Among 8 crystals that contain platinum, one with a Fermi velocity of 4.6 ×10⁵ m/s within 0.2 ×10⁵ m/s is sought. Candidates are calculated one after the other with vdW-DF using SIESTA. Structural relaxation had been carried out beforehand with PBEsol, and the resulting structures were used without further change. Each candidate is listed below together with its mean atomic mass, which is already known.

\begin{tabular}{lr}
\hline
candidate & mean atomic mass (u) \\
\hline
FeCoNiPt (Pmmm) & 92.14 \\
Ti2ZnPt (P4/mmm) & 89.05 \\
ZnCdPt2 (P4/mmm) & 141.99 \\
VPt2 (Immm) & 147.03 \\
LaZnPt2 (P4/mmm) & 148.61 \\
ZnTlPt2 (P4/mmm) & 164.98 \\
ZnAgPt2 (P4/mmm) & 140.85 \\
Fe2PdPt (Pmmm) & 103.30 \\
\hline
\end{tabular}

In selecting candidates, use is made of the observation, based on earlier results for crystals that contain platinum, that a higher mean atomic mass is mostly associated with a higher Fermi velocity.

The search begins with ZnCdPt2, for which the calculation gives 10.9 ×10⁵ m/s. The result is above the target, which points to a crystal with a lower mean atomic mass. For Ti2ZnPt, with a mean atomic mass of 89.05 u, the value obtained is 2.9 ×10⁵ m/s. The straight line defined by the last two results reaches the target at a mean atomic mass of approximately 100.30 u. The next calculation is therefore made for Fe2PdPt, whose mean atomic mass of 103.30 u is closest, and gives 4.4 ×10⁵ m/s. With this result, the crystal sought has been found, the target of 4.6 ×10⁵ m/s having been met after three runs.